## A crystal with a target minimum optical phonon frequency among crystals with the half-Heusler structure

To find which of 12 crystals with the half-Heusler structure comes within 6.0 cm⁻¹ of a minimum optical phonon frequency of 76.9 cm⁻¹, I ran r2SCAN in VASP for one candidate at a time.

The volume per atom for each candidate, from earlier calculations:

| candidate | volume per atom (Å³) |
|---|---|
| MnAuSn | 21.3 |
| NiRuSi | 13.6 |
| BaIBr | 43.9 |
| HfNiSi | 15.8 |
| KNaSe | 32.4 |
| CaAuBi | 27.6 |
| MgPtSb | 20.7 |
| MnNiSb | 17.0 |
| CuPtSb | 18.9 |
| MnAuSb | 22.1 |
| MnPtP | 16.6 |
| CaTlBi | 34.9 |

For crystals with the half-Heusler structure, earlier results show a lower minimum optical phonon frequency mostly in those with a larger volume per atom. The search follows this. The search begins with MnPtP, whose minimum optical phonon frequency is 199.7 cm⁻¹. Since the value is too high, the next choice is CaTlBi, whose volume per atom is larger at 34.9 Å³. The result is 74.3 cm⁻¹. So this crystal is the one that was wanted, and no further candidates need to be checked.